### Selection of a crystal by maximum gap near the Fermi level among point defects in crystals that contain strontium

Target: a maximum gap near the Fermi level of 2.38 eV, within 0.10 eV. Candidates: 8 point defects in crystals that contain strontium. Method: HSE06 in VASP, one candidate per run. Values of distance to the site's neighbours for each candidate, from earlier calculations, are listed below.

```
candidate,crystal structure,defect,mean distance to neighbours (Å)
SrSiO3,cubic perovskite,"Ca-doped, cell of 40 atoms",2.55
Sr2TiO4,I4/mmm,12.5% Se,3.03
Ba3SrTa2O9,P6_3/m,"Se-doped, cell of 30 atoms",2.80
SrCuSeF,P4/nmm,12.5% Na,2.35
Sr2TaAlO6,Fm-3m,16.7% S,2.54
SrCu2O2,I4_1/amd,25% Cd,2.28
SrSnO3,Imma,16.7% S,2.48
SrO2,Cmcm,25% Ba,2.65
```

Earlier results for point defects in crystals that contain strontium show that those with a larger distance to the site's neighbours mostly have a larger maximum gap near the Fermi level. This guides the choice of candidates.

1. Sr2TaAlO6 with 16.7% S is calculated first and gives 5.13 eV.
2. Above target. Next is SrCu2O2 with 25% Cd, with a smaller distance to the site's neighbours (2.28 Å). Result: 1.17 eV.
3. From a straight line through the two most recent results, the target lies at a distance to the site's neighbours of about 2.36 Å. The next run is therefore SrCuSeF with 12.5% Na (distance to the site's neighbours 2.35 Å), giving 2.35 eV.

This is the required crystal. The search is complete after three runs.